Searching crystals of four elements for a target effective hole mass

Among 14 crystals of four elements, we want one whose effective hole mass is 2.33 mₑ, within 0.08 mₑ. The effective hole mass is calculated for each candidate in turn, with vdW-DF-cx in SIESTA. We already have the minimum direct gap of every candidate from earlier calculations. The table sums it up.

| candidate | structure | minimum direct gap (eV) |
|---|---|---|
| Ga3InSe3S | P3m1 | 0.556 |
| Al2GaInN4 | P-42m | 1.960 |
| MgZnSeS | R3m | 2.006 |
| Li2ZnSnS4 | I-4 | 2.057 |
| La3Si2N3O4 | Immm | 1.534 |
| ZnCdSeS | R3m | 1.230 |
| SrLaGaO4 | I4mm | 3.578 |
| LiNbSe2O7 | Cmcm | 2.369 |
| Mg2ZnCdO4 | P3m1 | 0.801 |
| MgZn2CdO4 | Amm2 | 0.791 |
| GaAsP2S6 | R3 | 1.073 |
| Sc4ZnCdO8 | F-43m | 3.078 |
| MgIn2GeN4 | I-4 | 0.812 |
| K2NaRhF6 | Fm-3m | 1.948 |

Earlier results for crystals of four elements show that a larger minimum direct gap mostly goes with a larger effective hole mass. We use that to guide the choice.

We start with La3Si2N3O4. Its effective hole mass is 0.97 mₑ.

That is too low, so we move to a crystal with a larger minimum direct gap: LiNbSe2O7, at 2.369 eV. It gives 1.08 mₑ.

The result is below target, so a larger minimum direct gap is called for. Sc4ZnCdO8 has 3.078 eV and comes out at 0.95 mₑ.

The result for Sc4ZnCdO8 moved away from the target, against the rule of thumb, so minimum direct gap is clearly not the whole story. We carry on. We fell short, so the next pick has a larger minimum direct gap. That is SrLaGaO4, with 3.578 eV, giving 2.31 mₑ.

This crystal fits the requirement, which wraps up the search after four runs.